At which biaxial strain in the (010) plane does the mean nearest-neighbour distance of VWO4 (Pmn2_1) reach 1.9313 Å, to within 0.0007 Å? Calculations with PBE in SIESTA 5.4.2 are used to find out. A run may be requested at -1.5, 0, +1.5 and +3 %, but not at any other setting.

A first calculation at 0 % yields 1.9348 Å. The current value is too high. It is known that stretching a crystal usually moves its atoms apart, so the appropriate next step is −1.5 %, for which the value is 1.9312 Å.

The value lies inside the tolerance, so the search finishes with two runs. To reach 1.9313 Å exactly, interpolation between the runs suggests a setting of about −1.46 %.